To find which of 12 crystals of three elements has an effective hole mass of 2.1 mₑ, within 0.1 mₑ, we run PBE calculations in CP2K on one candidate at a time. From earlier calculations we already know the minimum direct gap for each candidate:

| candidate | minimum direct gap (eV) |
|---|---|
| YNbO4 (I-4m2) | 2.3 |
| BSbO3 (P2_1/m) | 3.9 |
| ScTaO4 (I4_1md) | 3.4 |
| Ba4CaO5 (I4/mmm) | 2.2 |
| LiAlS2 (Pmmm) | 0.8 |
| CaSO4 (Pmn2_1) | 5.9 |
| KIO3 (R3m) | 2.1 |
| ScAl2N3 (P3m1) | 3.1 |
| Si3Sn2O10 (Imm2) | 3.0 |
| RbAgSe (I4/mmm) | 1.8 |
| ScAl2N3 (Cm) | 3.6 |
| KNbS3 (R3m) | 1.3 |

We can use a trend from earlier results: in crystals of three elements, a larger minimum direct gap usually comes with a larger effective hole mass.

Starting with CaSO4, we get an effective hole mass of 3.1 mₑ.

Since the value is too high, the next candidate has a smaller minimum direct gap: BSbO3 with 3.9 eV, giving 2.1 mₑ.

That is close enough to the target of 2.1 mₑ, so this crystal is the answer.